Adjusting biaxial strain in the (0001) plane to reach a specified transverse speed of sound in Si3Sn (P3m1)

At which biaxial strain in the (0001) plane does the transverse speed of sound of Si3Sn (P3m1) reach 3.33 km/s, within 0.01 km/s? Calculations with PBEsol in Quantum ESPRESSO 7.5 are used to find it. Only the settings -2.4, -1.6, -0.8 and 0 % are available for runs.

At 0 %, the result is 3.37 km/s.

Because the first run sat at the edge of the range and its value was too high, the search can only move in one direction. -0.8 % is next and yields 3.33 km/s. At -0.8 %, the result is 3.33 km/s, which meets the target of 3.33 km/s. This took two runs.